This part searches for a value of the biaxial strain in its plane that brings the film height of CrPS4 (single layer) to 3.68 Å. Results within 0.01 Å count as a match. The method is PET-OMat-S, and the program is UPET. Runs are possible only at the following settings: -1, -0.5, 0, +0.5 and +1 %.

I started at 0 %. This gives 3.70 Å. This is too high. One result is not enough to tell which way to change the setting. I therefore tried -0.5 %, which gives 3.72 Å. A linear estimate from the last two runs puts the target near +0.50 %. The closest setting I can use is +0.5 %. The result there is 3.68 Å. The result matches 3.68 Å within the tolerance. So the search stops after three runs.